Target for this search: a volume per atom of 22.01 Å³ for Zn2SeS (P-4m2), within 0.06 Å³, set by choosing the biaxial strain in the (100) plane. The runs are done with PET-MAD-S 1.6 in UPET. The available settings are -1.5, 0, +1.5 and +3 %, and runs at settings in between are not possible.

A first run at 0 % comes out at 21.13 Å³. So far the result is too low. It is known that stretching a crystal usually gives it more volume. Following this, the search moves to +1.5 % and obtains 21.54 Å³.

The linear estimate through the last two points is about +3.2 %. At +3 %, the nearest setting available, the result is 21.98 Å³. That is close enough to 22.01 Å³, and the search stops after three runs.